Calculations with PBEsol in VASP 6.6.1 were used to find the pressure giving CoSi2 (fluorite) a bulk modulus of 215 GPa, within 1 GPa. Runs were possible only at the following settings: 0, 1.5, 3 and 4.5 GPa.

A first run at 0 GPa gave 195 GPa. With the first run already at the end of the available settings and its result too low, only one side was left to search. The run at 1.5 GPa followed and gave 201 GPa. From the last two runs, a linear estimate pointed to about 5.0 GPa. At 4.5 GPa, the nearest setting available, the result was 215 GPa. This was close enough to 215 GPa, and the search was closed after three runs.